Which of 9 crystals of space group Ibam has a mean nearest-neighbour distance of 3.0250 Å, to within 0.0400 Å? We calculate the mean nearest-neighbour distance with PBE in VASP, one candidate at a time.

The mean atomic mass is already known for every candidate and is listed below.

\begin{tabular}{lr}
\hline
candidate & mean atomic mass (u) \\
\hline
Lu2Fe3Si5 & 65.8 \\
Ba2SI2 & 112.1 \\
Sr2SI2 & 92.2 \\
K2NaAlAs2 & 46.3 \\
Li3FeN2 & 17.4 \\
K2NaInAs2 & 61.0 \\
K2NaGaAs2 & 53.5 \\
Na2ZnO2 & 28.7 \\
Mg7SiN6 & 20.2 \\
\hline
\end{tabular}

The choice is guided by what earlier results show for crystals of space group Ibam, namely that a higher mean atomic mass mostly comes with a larger mean nearest-neighbour distance.

For the first candidate, Ba2SI2, the calculation gives 3.2098 Å. To bring the value down, we pick Sr2SI2, whose mean atomic mass of 92.2 u is lower. This yields 3.0427 Å. That matches 3.0250 Å within the tolerance, so this crystal is the one sought, found after two runs.